**Tuning the density of W4SeS7 (Pm) through the strain along [010] under uniaxial stress**

We seek the strain along [010] under uniaxial stress at which W4SeS7 (Pm) attains a density of 8.268 g/cm³, within 0.006 g/cm³, using GFN1-xTB calculations in tblite. Calculations are, however, available only at -1, -0.5, 0, +0.5 and +1 %, so the answer must be drawn from these settings alone.

The first run, at 0 %, gives 8.326 g/cm³.

+1 % is the setting taken next. The reasoning is straightforward: the value is at present too high, and stretching a crystal usually lowers its density. At +1 % the calculation gives 8.271 g/cm³. This agrees with the target of 8.268 g/cm³ to within the tolerance, and the search ends after two runs.